## Matching a desired bulk modulus within a set of crystals that contain zinc

Which of 11 crystals that contain zinc has a bulk modulus of 154 GPa, within 5 GPa? To find out, we calculate the bulk modulus of one candidate after another with MACE-MPA-0+D3(BJ) in MACE. Previous calculations have established the volume per atom of each candidate. These values are collected here.

| candidate | structure | volume per atom (Å³) |
|---|---|---|
| Mg2ZnCdO4 | Amm2 | 13.6 |
| Zn5CdTe2S4 | Cm | 22.9 |
| Zn4Te3Se | Pm | 27.1 |
| ZnGeN2 | R3m | 11.8 |
| ZnBe3Te3S | R3m | 21.4 |
| MgZnCdS3 | P3m1 | 22.3 |
| MgZnI2Br2 | Pmm2 | 33.0 |
| ZnCdPbO4 | Pmma | 13.8 |
| Na4TiZn2SnSe6S2 | Cm | 24.1 |
| HfZnCdGeO6 | R3 | 11.2 |
| Mg4ZnO5 | I4/mmm | 9.5 |

In earlier results for crystals that contain zinc, crystals with a larger volume per atom were mostly found to have a lower bulk modulus. This is taken into account when selecting the next candidate.

The search begins with ZnCdPbO4. Its calculated bulk modulus is 122 GPa.

This is too low, so a crystal with a smaller volume per atom is next: Mg4ZnO5, whose volume per atom is 9.5 Å³. It gives 163 GPa.

From a linear estimate through the last two results, the target lies near a volume per atom of 10.4 Å³. The closest remaining candidate is HfZnCdGeO6, at 11.2 Å³, which gives 187 GPa.

The step to HfZnCdGeO6 increased the distance to the target. Clearly the volume per atom does not account for everything, so we continue. To bring the value down, we go to a larger volume per atom. The candidate Mg2ZnCdO4, at 13.6 Å³, gives 101 GPa.

A straight line through the last two results places the target at a volume per atom of about 12.1 Å³. The closest remaining candidate is ZnGeN2 (11.8 Å³), which gives 153 GPa.

Since this is within the tolerance of the target, no further crystals need to be examined.